Among 10 crystals of four elements, one with an effective electron mass of 1.211 mₑ is sought. The tolerance is 0.080 mₑ. Calculations run one by one with GPAW and TASK. The structures used here come from an earlier relaxation with r2SCAN. Each candidate has a band gap from earlier calculations. These values are collected in the table.

| candidate | band gap (eV) |
|---|---|
| Cs2NaYF6 (Fm-3m) | 10.2 |
| ZnCdSeS (P3m1) | 2.3 |
| GaAgSiSe4 (I-4) | 2.9 |
| Sc2AlInN4 (P4mm) | 0.9 |
| CaMgSi2P4 (I-4) | 2.2 |
| Ga2CdGeAs4 (I-42m) | 0.9 |
| ZnCdSn2As4 (I-4) | 0.6 |
| BeCdSeS (Pmm2) | 3.0 |
| Ba2MgWO6 (Fm-3m) | 3.7 |
| LiCNO (R3m) | 7.1 |

Among crystals of four elements, a larger band gap mostly goes with a larger effective electron mass. This rule comes from earlier results. It is used to pick the next candidate.

For GaAgSiSe4, the first candidate, the effective electron mass is 0.279 mₑ. This is below the target. The next candidate should have a larger band gap. The choice is Ba2MgWO6 (3.7 eV), which gives 1.261 mₑ. The crystal matches the target within the tolerance. No further candidates are needed.